To find the thickness of a film with (100) faces that brings the mean nearest-neighbour distance of WO3 (P4/ncc) to 1.807 Å (within 0.002 Å), I ran a series of PBEsol calculations with VASP 6.6.1. Only the following settings are available for the runs: 5.3, 7.9, 10.5 and 13.2 Å.

At 10.5 Å the result is 1.797 Å.

Too low, but a single run doesn't show the trend. A second run at 13.2 Å gives 1.807 Å.

The result is within the tolerance around the target, which ends the search after two runs.